Finding the strain along [1-100] under uniaxial stress that gives SiC (wurtzite) a chosen maximum zone-centre phonon frequency without LO shift

For SiC (wurtzite), the maximum zone-centre phonon frequency without LO shift should reach 819.3 cm⁻¹, within 0.6 cm⁻¹. The task is to find the strain along [1-100] under uniaxial stress at which this happens. Each run is a PBE calculation in VASP. We were limited to runs at -3, -2, -1 and 0 %.

The first calculation is at -3 %. The result is 827.9 cm⁻¹. A value above the target at the end of the range leaves only one direction open. The run with -1 % comes next and gives 819.1 cm⁻¹. The target of 819.3 cm⁻¹ is met within the tolerance. The search took two runs.